# Reaching a target lattice parameter a in ZnS (zinc blende) by adjusting the share of Zn replaced by Mg

The question here is at which share of Zn replaced by Mg the lattice parameter a of ZnS (zinc blende) reaches 5.6288 Å, within 0.0100 Å. We answer it with PET-MAD-S 1.6 calculations in UPET. The available settings are limited to 0, 25, 50, 75 and 100 %.

The first run, at 25 %, gives 5.4574 Å. Since the value is too low and one run shows no direction, we add a run at 50 %. It comes out at 5.5244 Å.

Drawing a straight line through the last two results, we expect the target near 89 %. We take the closest available setting, 100 %, and get 5.6628 Å. The target lies between the results at 50 % and 100 %, so we try 75 %, which lies between them. It gives 5.5934 Å. The target of 5.6288 Å sits between the results for 75 % and 100 %, two neighbouring settings, but neither comes within the tolerance. The search therefore ends with no setting found. The closer result belongs to 100 % at 5.6628 Å, and a straight line between the two gives about 88 % as the point where the target would be met.